**Tuning the density of VPt4Ge (P-6m2) by biaxial strain in the (0001) plane**

The question is which biaxial strain in the (0001) plane gives VPt4Ge (P-6m2) a density of 16.49 g/cm³, allowing 0.03 g/cm³. It is settled by MACE-MPA-0 calculations in MACE 0.3.16. Calculations are available only at the following settings: -2.4, -1.2, 0, +1.2 and +2.4 %.

At +1.2 %, the starting point, the result is 16.07 g/cm³. It is known that stretching a crystal usually lowers its density. With the current value too low, the next run uses 0 % and yields 16.25 g/cm³. The last two runs, joined by a straight line, point to roughly -1.6 %. -1.2 % is the closest setting available and yields 16.40 g/cm³. A straight line through the last two runs reaches the target at about -1.9 %. The nearest available setting is -2.4 %, which gives 16.51 g/cm³. That result meets the target of 16.49 g/cm³ within the tolerance, so no further runs are needed.